We search for the strain along [010] under uniaxial stress that brings the uniaxial stress of Nb3VCN3 (Pmm2) to -6.08 GPa within 1.00 GPa, using PBE in VASP 6.6.1. We can run calculations only at -2, -1, +1 and +2 %.

The first run, at +2 %, gives 10.51 GPa.

The current result is too high, and more stretching needs more tensile stress. The search therefore tries +1 % next and obtains 5.44 GPa.

A linear estimate from the last two results points to roughly -1.3 %, so the next run goes to -1 %, the closest available setting, and returns -5.93 GPa.

This is close enough to -6.08 GPa to meet the tolerance, so no further runs follow.